Task: find the pressure at which Sr2HfSnO6 (Fm-3m) has a minimum direct gap of 3.66 eV (tolerance 0.02 eV). Method: PBE, in SIESTA. Given: calculations can be carried out at 0, 2, 4 and 6 GPa and at no intermediate or further setting.

Starting at 0 GPa: 3.52 eV.

Since the first run already sat at an end of the range and came out too low, every remaining candidate lies on one side of it. Next: 2 GPa. Result: 3.67 eV. The target is 3.66 eV, and this result is within the tolerance. Total: two runs.